The question is which of 12 crystals of two elements reaches a minimum direct gap of 1.09 eV, with a tolerance of 0.10 eV. PBEsol0 calculations in PySCF test one candidate at a time. The crystal structures were relaxed beforehand with PBEsol.

The mean atomic mass of each candidate is already known:

\begin{tabular}{lrr}
\hline
candidate & structure & mean atomic mass (u) \\
\hline
ZnTe & wurtzite & 96 \\
SiC2 & P-3m1 & 17 \\
PbSe & rock salt & 143 \\
BaTe & rock salt & 132 \\
CdSe & wurtzite & 96 \\
AlAs & wurtzite & 51 \\
LiCl & rock salt & 21 \\
InP & zinc blende & 73 \\
Si3Ge5 & P3m1 & 56 \\
GaN & wurtzite & 42 \\
SiGe & Cm & 50 \\
CaTe & rock salt & 84 \\
\hline
\end{tabular}

Earlier results for crystals of two elements link mean atomic mass and minimum direct gap: where the mean atomic mass is higher, the minimum direct gap is mostly smaller. This rule guides the search. The search starts with GaN, which gives 3.69 eV. Since the value is too high, ZnTe follows, with its higher mean atomic mass of 96 u. The result is 2.59 eV. The result is too high. Next is BaTe, whose mean atomic mass is higher at 132 u, and it gives 3.19 eV. Contrary to the rule of thumb, BaTe lands further from the target. Mean atomic mass alone does not decide the outcome, and the search continues. Since the value is too high, PbSe follows, with its higher mean atomic mass of 143 u. The result is 1.05 eV. This crystal meets the target within the tolerance, which ends the search.